At which biaxial strain in the (001) plane does the minimum direct gap of FeP2 (Pnnm) reach 0.834 eV, within 0.007 eV? Calculations with G0W0@PBE in VASP 6.6.1 are used to answer this. The structures used here are those obtained from a preceding relaxation with PBEsol. Calculations are available at 0, +1.5, +3 and +4.5 % and at no other settings.

Starting at 0 % gives a value of 0.986 eV. The first run was placed at one end of the range of settings, and its result came out too high. Only settings on one side are left to try, so the search moves to +3 %, which gives 0.889 eV. A straight line through the last two runs reaches the target at about +4.7 %. The nearest available setting is +4.5 %, which gives 0.837 eV. Here the result agrees with the target of 0.834 eV to within the tolerance, and the search closes after three runs.